Goal: the pressure at which the mean nearest-neighbour distance of MoSi2 (I4/mmm) reaches 2.5835 Å, within 0.0010 Å. Calculations use SCAN in VASP. Calculations can be done for 0, 2.5, 5 and 7.5 GPa and for no other settings.

Run 1, at 5 GPa: 2.5737 Å. Current value: too low. Since pressure usually brings the atoms closer together, the search moves toward 2.5 GPa. The run at 2.5 GPa gives 2.5797 Å. Drawing a straight line through the two latest runs points to about 0.9 GPa. So the next run is at 0 GPa, which gives 2.5860 Å. Result: no available setting fits. The target of 2.5835 Å falls between 0 GPa and 2.5 GPa. Neither result is within the tolerance. Best result: 0 GPa, with 2.5860 Å. A straight line between the two would hit the target near 1.0 GPa.